The mean nearest-neighbour distance of Ba2LaNbO6 (C2/m) depends on the strain along [001] under uniaxial stress, and the task is to find the setting at which it equals 2.2096 Å within 0.0010 Å. All calculations use PBE in Quantum ESPRESSO 7.5. It should be kept in mind that the runs are restricted to the settings -1.5, 0, +1.5 and +3 %.

The first calculation, at 0 %, gives 2.1968 Å.
So far the value is too low. Since stretching a crystal usually moves its atoms apart, the next setting should lie on the side that corrects this, and +1.5 % was chosen. It gave 2.2046 Å.
A straight line through the last two results reaches the target at about +2.5 %. The nearest available setting is +3 %, which gives 2.2101 Å.
This is close enough to the target to end the search, which took three runs in total.